**ZrTi2Pb3O9 (Pmm2): volume per atom against biaxial strain in the (100) plane**

For ZrTi2Pb3O9 (Pmm2), the volume per atom depends on the biaxial strain in the (100) plane. Using PBEsol in VASP 6.6.1, we search for the biaxial strain in the (100) plane that gives 12.967 Å³, within 0.030 Å³. Consider only -2, -1, 0, +1 and +2 %, since runs at any other setting are not possible here.

Start with +2 %. The result is 13.636 Å³.

The current result is too high. It is known that stretching a crystal usually gives it more volume. The search therefore moves to +1 %, which gives 13.469 Å³.

A linear estimate based on the last two runs gives about -2.0 %. At -2 %, the nearest available setting, the result is 12.976 Å³.

This meets the target: at -2 % the value is 12.976 Å³. The search took three runs.